# The volume per atom of crystals that contain tin and the search for a match

Among 12 crystals that contain tin, we seek one whose volume per atom is 16.85 Å³, within 0.50 Å³. Calculations with SevenNet-l3i5+D3(BJ) in SevenNet check the candidates one at a time.

The table below gives the mean atomic mass of each candidate, which is known in advance.

| candidate | structure | mean atomic mass (u) |
|---|---|---|
| SnC | zinc blende | 65.36 |
| ZrSnPb2O6 | Pmm2 | 72.03 |
| Li6SiSn2F18 | P3 | 24.04 |
| BaSrSn2O4 | P2_1 | 65.80 |
| BaTi2SnO6 | Imm2 | 44.78 |
| Si2GeSnO8 | P2/m | 31.29 |
| K2BaSnO4 | C2/m | 49.78 |
| SnPbBr6 | P312 | 100.67 |
| NaYSn2O6 | P4/mmm | 44.53 |
| Sr2SnPbF8 | P4mm | 54.43 |
| MgSn5O6 | Cm | 59.49 |
| SnSiO4 | P-6m2 | 35.13 |

A rule of thumb guides the next pick. In earlier results for crystals that contain tin, those with a higher mean atomic mass mostly have a larger volume per atom.

The search begins with SnPbBr6. The calculation gives 34.71 Å³.

Too high. NaYSn2O6 has a lower mean atomic mass, namely 44.53 u, so it comes next. It gives 13.01 Å³.

Fitting a straight line to the last two results gives a mean atomic mass of about 54.46 u. So Sr2SnPbF8 is next, at 54.43 u. Its result is 16.50 Å³.

So the search has found its crystal. It took three runs.